### A search of crystals of three elements for a given longitudinal speed of sound

The question in this section is which of 11 crystals of three elements has a longitudinal speed of sound of 6.31 km/s, to within 0.20 km/s. The longitudinal speed of sound was calculated one candidate at a time with PET-OMAD-S in UPET 0.3.1.

The table below lists the volume per atom of each candidate, taken from earlier calculations.

| candidate | structure | volume per atom (Å³) |
|---|---|---|
| Ti3V2N5 | R-3m | 8.9 |
| CaPbSe2 | P4/mmm | 27.1 |
| Cs3KBr4 | Pm-3m | 44.2 |
| HfSiO4 | I4_1/a | 9.6 |
| TaMoN | P4/nmm | 12.1 |
| SrMgSe2 | P4/mmm | 25.7 |
| GaAlN2 | R-3m | 8.9 |
| YTlS2 | R-3m | 25.0 |
| VWGe2 | Pmm2 | 14.8 |
| TaNb2Ru3 | P4/mmm | 15.5 |
| Sc5InN6 | C2/m | 11.4 |

For crystals of three elements, earlier results suggest that a larger volume per atom usually goes with a lower longitudinal speed of sound. This trend helped to decide which candidate to try next.

First, TaNb2Ru3 was calculated, and the result is 5.18 km/s.

The value is below the target, so the next candidate has a smaller volume per atom. This is HfSiO4 (9.6 Å³), which gives 7.15 km/s.

A linear estimate based on the last two results suggests a volume per atom of about 12.1 Å³. Of the remaining crystals, TaMoN (12.1 Å³) lies nearest to this, and its result is 6.26 km/s.

Since this is within the tolerance, the search ended here with the crystal that was being looked for, having needed three runs.